Biaxial strain in the (0001) plane needed to reach a target minimum direct gap in Li2TaNbO6 (R3)

The task is to find the biaxial strain in the (0001) plane at which Li2TaNbO6 (R3) has a minimum direct gap of 3.469 eV, to within 0.005 eV. The calculations use PBE in Quantum ESPRESSO. Keep in mind that runs exist only for 0, +1.2, +2.4 and +3.6 %, so the answer must be one of these settings.

The search starts at 0 %, and the value there is 3.571 eV. The search began at one boundary of the settings, where the value proved too high. Moving to the only side left, it tries +1.2 % and finds 3.542 eV. From the last two runs, a linear estimate places the target at roughly +4.2 %. The next run is at +3.6 %, the closest available setting, and yields 3.472 eV. This is close enough to 3.469 eV to stop, after three runs in total.